At what biaxial strain in the (001) plane does ZnO (zinc blende) have a density of 5.681 g/cm³, within 0.004 g/cm³? Calculations with PBEsol in VASP answer this. The data cover the settings -1.2, 0, +1.2 and +2.4 % and no others.

The search begins at +2.4 %, with a result of 5.660 g/cm³.

At this point the value is too low. From physics, stretching a crystal usually lowers its density, so +1.2 % comes next, with a result of 5.679 g/cm³.

The search is complete after two runs, since the result lies within the tolerance.